For MoS2 (P6_3/mmc), we search for the biaxial strain in the (0001) plane that gives a minimum direct gap of 1.648 eV within 0.040 eV. The calculations use r2SCAN in Quantum ESPRESSO. The calculations start from crystal structures relaxed with PBE+D3(BJ). The available settings are -3, -1.5, 0, +1.5 and +3 %, and no others.

The first run, at 0 %, gives 1.829 eV. To find the direction from a value that is too high, we add a run at -1.5 %, which yields 2.017 eV. Drawing a straight line through the last two results, we expect the target at about +1.4 %. The nearest setting, +1.5 %, yields 1.658 eV. The result meets the target within the tolerance, and the search stops after three runs.